# Minimum optical phonon frequency of W2MoSi6 (C222) as a function of biaxial strain in the (100) plane

This search seeks the biaxial strain in the (100) plane at which the minimum optical phonon frequency of W2MoSi6 (C222) equals 143.90 cm⁻¹ within 0.40 cm⁻¹, computed with PET-OMAD-S in UPET. The accessible settings are restricted to 0, +0.5, +1 and +1.5 %.

Starting at 0 % gives 146.04 cm⁻¹. The first run, at an extreme setting, gave a value too high, so only settings on one side remain. +0.5 % is next and gives 143.63 cm⁻¹. This meets the target of 143.90 cm⁻¹ within tolerance, ending the search after two runs. Interpolated, the setting for exactly 143.90 cm⁻¹ is about +0.444 %.